We ask which of 16 films that contain gallium has a work function of 4.881 eV, within 0.040 eV. We compute the work function for one candidate at a time with LDA in CP2K 2026.2. The following table lists the mean nearest-neighbour distance of every candidate from earlier calculations.

| candidate | crystal structure | film | mean nearest-neighbour distance (Å) |
|---|---|---|---|
| Al6Ga(100) | C2/m | 9.4 Å | 2.745 |
| ZrGa3(100) | – | 10 Å, Ga at the surface | 2.694 |
| Al2GaAs3(001) | Immm | 11.2 Å | 2.513 |
| Al2GaNi2(11-20) | P3m1 | 6.0 Å | 2.359 |
| La3Ga4Hg2(11-20) | – | 8 Å, Ga at the surface | 2.970 |
| Zr5Al6Ga9(100) | – | 10 Å, Al at the surface | 2.693 |
| Ga2BSb2As(100) | Imm2 | 5.9 Å | 2.261 |
| La2GaCo2Si(100) | – | 8 Å, Ga at the surface | 2.438 |
| AlGa2As3(001) | – | 8 Å, Ga at the surface | 2.585 |
| GaCdNiSn(10-10) | – | 7 Å, Ga at the surface | 2.479 |
| Zr5Ga9Si6(100) | – | 10 Å, Si at the surface | 2.655 |
| GaInP2(11-20) | R3m | 6.0 Å | 2.304 |
| LaGa3Cu(100) | I4mm | 6.4 Å | 2.572 |
| Zr5Ga9Cd6(100) | – | 10 Å, Cd at the surface | 2.775 |
| GaAlP2(001) | Pmmn | 21.6 Å | 2.476 |
| Zn3Ga2(10-10) | – | 12 Å, Ga at the surface | 2.597 |

In earlier results for films that contain gallium, a larger mean nearest-neighbour distance usually accompanies a smaller work function. Candidates are chosen with this in mind. The search begins with Zr5Ga9Si6(100). Its work function is 4.559 eV. Since the value is below the target, we try LaGa3Cu(100), with a smaller mean nearest-neighbour distance of 2.572 Å. This gives 4.111 eV. LaGa3Cu(100) departs from the expected trend. Its result lies further from the target. Other factors besides the mean nearest-neighbour distance must matter. Since the value is below the target, we try Ga2BSb2As(100), with a smaller mean nearest-neighbour distance of 2.261 Å. This gives 4.873 eV. The target, 4.881 eV, is thus met by this crystal. In total the search took three runs.